Finding the biaxial strain in the (0001) plane that gives ScCo4Si (P-6m2) a target maximum atomic spin moment

For ScCo4Si (P-6m2) we ask which biaxial strain in the (0001) plane gives a maximum atomic spin moment of 1.471 μB within 0.010 μB. The answer comes from a series of PBE calculations carried out in VASP. The available settings are -2.4, -1.2, 0, +1.2 and +2.4 %, and no others can be used for a run.

We start at 0 % and obtain 1.376 μB. We are below the target and need a second point to find the direction. At +1.2 % the result is 1.450 μB. That step helped but did not reach the target, so we continue to +2.4 % and get 1.507 μB. No available setting meets the target. The neighbouring settings +1.2 % and +2.4 % bracket 1.471 μB, yet neither result is within the tolerance. We keep +1.2 % as the closest, with 1.450 μB, and note that a straight line between the two results crosses 1.471 μB at about +1.6 %.